LDA calculations in SIESTA are used to find, among 13 films that contain carbon, one with a work function of 3.7 eV. A result within 0.1 eV counts as a match. Candidates are calculated one by one.

The mean nearest-neighbour distances of the candidates come from earlier calculations. They are as follows.

```
candidate        crystal structure                    film  mean nearest-neighbour distance (Å)
Ti2C(11-20)                   R-3m                   6.2 Å                               2.0274
NbVC(11-20)                   P3m1                   7.6 Å                               2.0083
Ta2VCN2(010)                  Amm2                   8.9 Å                               1.9445
Si3C(11-20)                   P3m1                  11.8 Å                               1.9964
SiC(10-10)               NiAs type                  12.4 Å                               1.9933
Zr3CN2(001)                   Immm                   9.9 Å                               2.2113
HfTaC2(110)                 P4/mmm                   4.5 Å                               2.1792
Ta2NbCN2(10-10)                  –   9 Å, C at the surface                               2.0419
Hf4CN(010)                    Cmmm                   7.6 Å                               2.1934
TaC(001)                 rock salt                   9.0 Å                               2.1153
NbC(110)               zinc blende                   8.6 Å                               2.0302
Zr9Si4C2(100)                    –  11 Å, C at the surface                               2.3959
GeSn2C(11-20)                 P3m1                   5.9 Å                               2.1816
```

For films that contain carbon, the work function mostly falls as the mean nearest-neighbour distance rises. Earlier results show this. The choice of the next candidate follows it.

HfTaC2(110) is calculated first. It gives 3.3 eV. This is too low. A crystal with a smaller mean nearest-neighbour distance is next: TaC(001), with 2.1153 Å. It gives 3.7 eV. The crystal meets the target. No further candidates are needed.